The question here was which of the 8 crystals that contain caesium reaches an effective electron mass of 0.69 mₑ to within 0.01 mₑ. I used PBEsol in VASP 6.6.1 and calculated the candidates one after the other. I started from earlier calculations of the minimum direct gap, which I collected for all candidates in this table:

```
candidate            minimum direct gap (eV)
Cs2Pb2I3Cl3 (P-4m2)                     1.45
Cs2RbAsBr6 (Fm-3m)                      2.85
CsZr2BiO6 (P4/mmm)                      2.56
CsKH2F4 (I422)                          6.49
Cs2LiBiCl6 (Fm-3m)                      3.91
Cs4TiSe4 (P-43m)                        2.18
CsLiNb2O6 (P4/mmm)                      1.49
CsCdHCO3 (P-6m2)                        0.59
```

Since earlier results for crystals that contain caesium show that a larger minimum direct gap mostly means a larger effective electron mass, I used the minimum direct gap to decide where to look next.

I started with CsLiNb2O6, which gave 0.38 mₑ.

This was too low, so I chose a crystal with a larger minimum direct gap next: Cs2RbAsBr6, whose minimum direct gap is 2.85 eV. It gave 0.46 mₑ.

To bring the result up, I went to Cs2LiBiCl6, which has a larger minimum direct gap (3.91 eV). Its result was 0.69 mₑ.

This crystal matches the target of 0.69 mₑ within the tolerance, which ended my search.